The aim was to identify, among 10 crystals that contain scandium, a crystal whose effective hole mass equals 0.7 mₑ to within 0.1 mₑ. Calculations at the PBE level were run with VASP 6.6.1 for one candidate at a time. The table below gives the band gap of each candidate, as obtained in earlier calculations.

```
candidate    structure  band gap (eV)
Y2ScAl3N6         Pmmm          0.816
Sc5InN6           P2/m          0.537
Sc2Al2BN5          R3m          2.155
ScAgPBr            R3m          1.474
YSc2AlGa2N6       Pmm2          1.069
ScInSi2O7           C2          3.477
Sc2TaNbO8         Pmmm          2.181
ScGaIn2N4         P3m1          0.824
Sc2AlGaB2N6         Cm          2.121
ScCuS2            P3m1          0.884
```

Since, for crystals that contain scandium, a larger band gap has mostly been accompanied by a larger effective hole mass in earlier results, candidates are chosen with this in view.

1. The first candidate was Sc5InN6, for which an effective hole mass of 0.4 mₑ was obtained.
2. The value falls short of the target. Accordingly, Y2ScAl3N6, whose band gap is larger at 0.816 eV, was calculated next and yielded 0.3 mₑ.
3. For Y2ScAl3N6, the deviation from the target increased, in contradiction to the rule of thumb. Factors other than the band gap must contribute, and further candidates were considered. A result below the target was obtained, so YSc2AlGa2N6 was selected, having a larger band gap of 1.069 eV. The calculation gave 0.5 mₑ.
4. A linear estimate from the last two results indicated a band gap of about 1.322 eV. The nearest remaining candidate, ScAgPBr (1.474 eV), yielded 0.7 mₑ.

The search was concluded with ScAgPBr, whose value of 0.7 mₑ meets the target of 0.7 mₑ. Altogether, four runs were needed.